### The band gap of crystals of space group R-3m: a search for a given value

Calculations with G0W0@HSE06 in VASP 6.6.1 are performed on one candidate at a time to find which of 11 crystals of space group R-3m has a band gap of 2.026 eV, within 0.100 eV. The geometries used here had been obtained beforehand by relaxation with r2SCAN. Each candidate's mean atomic mass, already known, is given in the table below.

| candidate | mean atomic mass (u) |
|---|---|
| CaZrN2 | 39.83 |
| GaAlN2 | 31.18 |
| BP | 20.89 |
| SrZrN2 | 51.71 |
| CdCN2 | 38.11 |
| YGaN2 | 46.66 |
| AgGaS2 | 60.43 |
| GaInN2 | 53.14 |
| ScGaN2 | 35.67 |
| InAgS2 | 71.70 |
| ZrPbN2 | 81.61 |

Earlier results for crystals of space group R-3m show that those with a higher mean atomic mass mostly have a smaller band gap. This trend was used to guide the choice of candidates. The first candidate is ScGaN2, for which a band gap of 2.730 eV is obtained. This result is too high, so a crystal with a higher mean atomic mass is taken next: YGaN2, with a mean atomic mass of 46.66 u. It gives 2.417 eV. The last two results, joined by a straight line, indicate a mean atomic mass of approximately 60.39 u. The candidate closest to this, AgGaS2 (60.43 u), gives 1.985 eV. This crystal is therefore the one that was sought, and the search was concluded after three runs.